A search of crystals that contain phosphorus for a given formation energy

The question to be answered is which of 11 crystals that contain phosphorus has a formation energy of -0.2489 eV/atom, within 0.0300 eV/atom. The formation energy is calculated for one candidate at a time with PBEsol in the unnamed code. The mean atomic mass of each candidate is already known and is listed below.

| candidate | structure | mean atomic mass (u) |
|---|---|---|
| Ga6SbAs3P2 | P3m1 | 69 |
| LiPSO | P3m1 | 21 |
| Ga2InAsP2 | Cc | 65 |
| Zn2GaPN4 | I-4 | 36 |
| SrLiP | P-62m | 42 |
| AlSiP3 | Pnma | 30 |
| AlIn5As3P3 | Pm | 77 |
| B7Sb2As2P3 | R3m | 40 |
| Au2PbSbP | Amm2 | 151 |
| Ga3In3Sb2As2P2 | Pmm2 | 84 |
| Al3InAsP3 | Pmm2 | 45 |

Earlier results for crystals that contain phosphorus show a tendency for a higher mean atomic mass to go with a higher formation energy, and this tendency guides the search. Ga3In3Sb2As2P2 is calculated first. The result is -0.1599 eV/atom. This is too high, so a crystal with a lower mean atomic mass is taken next: AlIn5As3P3, whose mean atomic mass is 77 u. It gives -0.2382 eV/atom. Since the target of -0.2489 eV/atom is met within the tolerance, this crystal is taken as the answer.